## TiNiO3 (R-3): solving for the biaxial strain in the (0001) plane at a given mean nearest-neighbour distance

Question: at which biaxial strain in the (0001) plane does the mean nearest-neighbour distance of TiNiO3 (R-3) reach 1.9407 Å, within 0.0020 Å? We answer it with calculations using rigid-ion Morse in LAMMPS. The available settings are -2.4, -1.2, 0, +1.2 and +2.4 %. There are no runs at any other setting.

First run, at -2.4 %: 1.9030 Å. We know that stretching a crystal usually moves its atoms apart. With the current value too low, that points to -1.2 %, and the run there gives 1.9134 Å. A linear estimate from the last two runs gives about +2.0 %. The closest available setting is +2.4 %, and it gives 1.9480 Å. A straight line through the last two runs reaches the target at about +1.6 %. The nearest available setting is +1.2 %, which gives 1.9358 Å. The search ends without a match. The target of 1.9407 Å falls between the results for +1.2 % and +2.4 %, which are neighbours, but both miss the tolerance. +1.2 % comes closest with 1.9358 Å. Interpolating linearly gives about +1.7 % for the target.